## Which of the sheets that contain gallium has the wanted band gap

This entry searches 10 sheets that contain gallium for a band gap of 2.5 eV, within 0.1 eV. Each candidate is calculated in turn with r2SCAN in VASP 6.6.1. For each candidate, the mean nearest-neighbour distance is known from earlier calculations. The values follow.

| candidate | mean nearest-neighbour distance (Å) |
|---|---|
| Ga2In6TeSe6S | 2.57 |
| GaSnSbS4 | 2.64 |
| AlGa3TeSeS2 | 2.42 |
| GaN | 1.84 |
| AlGaIn2SeS3 | 2.37 |
| Al5GaTe3Se3 | 2.51 |
| Ga6Te2SeS3 | 2.44 |
| Al4GaInTe3Se3 | 2.51 |
| Ga8TeSe3S4 | 2.41 |
| Na3Ga3Te2Se4 | 2.55 |

Among sheets that contain gallium, those with a larger mean nearest-neighbour distance mostly have a smaller band gap. The search uses this as a guide.

The first candidate is Ga2In6TeSe6S. Its band gap comes out at 1.9 eV. The result is below the target. The next candidate should have a smaller mean nearest-neighbour distance. Ga8TeSe3S4, at 2.41 Å, gives 2.4 eV. The search ends with this crystal, after two runs. Its result is within the tolerance.